**Identification of a crystal of prescribed band gap among crystals of three elements**

Calculations with PBE0@PBE in GPAW 26.7.0 were performed for one candidate at a time, in order to identify among 10 crystals of three elements one whose band gap is 2.683 eV, within 0.100 eV. The crystal structures had previously been relaxed with PBEsol. The mean atomic mass of each candidate is already known and is listed below.

\begin{tabular}{lr}
\hline
candidate & mean atomic mass (u) \\
\hline
SrCdF4 (R-3m) & 46 \\
MgCdSe2 (P3m1) & 74 \\
Ba2PbSb2 (Cmc2\_1) & 145 \\
HfSn3O8 (P-4m2) & 55 \\
La2Sn2O7 (Fd-3m) & 57 \\
CdHg2S3 (C2) & 102 \\
Ca4SO3 (Pm-3m) & 30 \\
LiNbO3 (R-3c) & 30 \\
Pb3P2O8 (R-3m) & 62 \\
Y2CdSe4 (P-6m2) & 87 \\
\hline
\end{tabular}

The selection was guided by earlier results for crystals of three elements, in which a higher mean atomic mass is mostly accompanied by a smaller band gap.

The first candidate is SrCdF4, whose band gap was calculated as 7.052 eV. As the value exceeded the target, Ba2PbSb2, whose mean atomic mass is higher at 145 u, was calculated next and gave 1.004 eV. Too low a result led to the choice of a crystal with a lower mean atomic mass, namely CdHg2S3 (102 u), which yielded 2.718 eV. This crystal was therefore identified as the one sought, after three runs.